To find the pressure giving Zr3HfO8 (P4/mmm) a volume per atom of 10.81 Å³ (tolerance 0.01 Å³), a series of r2SCAN+SOC calculations was carried out in the unnamed plane-wave code. The settings open to calculation are limited to 0, 1.5, 3, 4.5 and 6 GPa.

A first run at 0 GPa yields 10.93 Å³. At this stage the result is too high. It is known that pressure lowers the volume per atom, so the search moved to 1.5 GPa, which gave 10.87 Å³. A linear estimate from the last two runs puts the target at roughly 3.0 GPa. The closest setting available is 3 GPa, and it gives 10.81 Å³. The result is within the tolerance, and no further runs are needed.